**Matching a target maximum atomic spin moment among crystals that contain platinum**

Among 17 crystals that contain platinum, one with a maximum atomic spin moment of 3.74 μB, within 0.10 μB, was sought. Candidates were calculated one after another with PBE, using FLEUR. Structural relaxation had been done beforehand with PBEsol. Below, each candidate is listed with its density of states near the Fermi level, taken from earlier calculations.

```
candidate      structure  DOS within 0.2 eV of the Fermi level (states/eV per atom)
Co2NiPt             P3m1                                                       0.86
FeNi6Pt           P4/mmm                                                       1.20
MnFePd5Pt           Pmmm                                                       0.72
MnFeNi5Pt         P4/mmm                                                       0.75
MnGaPt2          Heusler                                                       0.51
CoNi6Pt           P4/mmm                                                       1.42
MnPtAs      half-Heusler                                                       0.27
MnFe6PdPt2          P4mm                                                       0.85
NiPt                Imm2                                                       1.52
MnFeNiPt            P2/m                                                       1.35
Fe4Co5Pt            Cmmm                                                       0.91
Mn2Ni3Pt3           Pmmm                                                       0.93
NiCu2Pt               Cm                                                       0.91
Ni3Pd2Pt3           Pmmm                                                       1.59
Co3Ni3Pt             R3m                                                       1.23
CoNiPt2             P2/m                                                       1.21
CoCuPtRu            P4mm                                                       0.91
```

In earlier results for crystals that contain platinum, those with a higher density of states near the Fermi level tended to have a smaller maximum atomic spin moment. Candidates were chosen with this in mind.

For the first candidate, Ni3Pd2Pt3, the result was 0.77 μB. To raise the value, MnFePd5Pt was calculated next, its density of states near the Fermi level being 0.72 states/eV per atom and thus lower. The result was 3.77 μB. As this crystal met the target of 3.74 μB, it was taken as the result of the search.